# Finding the share of Ge replaced by Si that gives In2Ge2O7 (Fd-3m) a set formation energy

At which share of Ge replaced by Si does the formation energy of In2Ge2O7 (Fd-3m) come to -1.958 eV/atom, within 0.030 eV/atom? We find out with PBE in the unnamed code. Our data set gives results at 0, 25, 50, 75 and 100 % only.

The search starts at 25 %, with a result of -1.703 eV/atom. Too high. To find the direction we need a second point. At 0 % the result is -1.572 eV/atom. The linear estimate from the last two runs is about 74 %. The nearest setting we can use is 75 %. The result is -1.966 eV/atom. This is close enough. We end the search here.

The table lists every run above in the order it was made.

| share replaced (%) | formation energy (eV/atom) |
|---|---|
| 25 | -1.703 |
| 0 | -1.572 |
| 75 | -1.966 |